### Search for the share of Ag replaced by Au that gives MgAg (CsCl type) a target bulk modulus

At which share of Ag replaced by Au does MgAg (CsCl type) have a bulk modulus of 89 GPa? A deviation of up to 1 GPa is accepted. The search uses PBEsol calculations run in VASP. No runs can be made at settings other than 0, 25, 50, 75 and 100 %.

A first run at 0 % gives 73 GPa. Step one took the extreme setting. The value came out too low. This leaves settings on a single side. 50 % is chosen next. The result is 84 GPa. The last two results define a straight line. It meets the target near 73 %. The next run is at 75 %, the nearest available setting, and gives 89 GPa. This lies within the tolerance. The search ends after three runs.